### Searching crystals that contain aluminium for a given minimum direct gap

Which of 11 crystals that contain aluminium has a minimum direct gap of 1.65 eV, within 0.10 eV? To answer this, the candidates are calculated one at a time with HSE06 in the unnamed plane-wave code. The structures used here come from an earlier relaxation with r2SCAN. The table below lists the mean atomic mass of each candidate. These values are already known.

```
candidate   structure  mean atomic mass (u)
AlIn7N8            Cm                  58.9
Al2Ru            Fddd                  51.7
ZnAlNO         Pmc2_1                  30.6
Al4CdAs4Te        R3m                  64.8
Mg2TaAlO6       Fm-3m                  35.3
Ti2AlCuO6          R3                  28.2
Al5AsP3N          R3m                  31.7
AlGa2Sb2As       Imm2                  80.8
AlInO3           R-3c                  38.0
AlInBAs3           Cm                  62.9
AlGa3InP5         R3m                  50.6
```

For crystals that contain aluminium, a higher mean atomic mass mostly goes with a smaller minimum direct gap. The search uses this as a guide. The first calculation is for AlIn7N8. Its minimum direct gap is 1.11 eV. This is too low. So the next candidate should have a lower mean atomic mass. It is Al2Ru, with a mean atomic mass of 51.7 u. It gives 1.72 eV. That matches the target. No further crystal needs to be checked.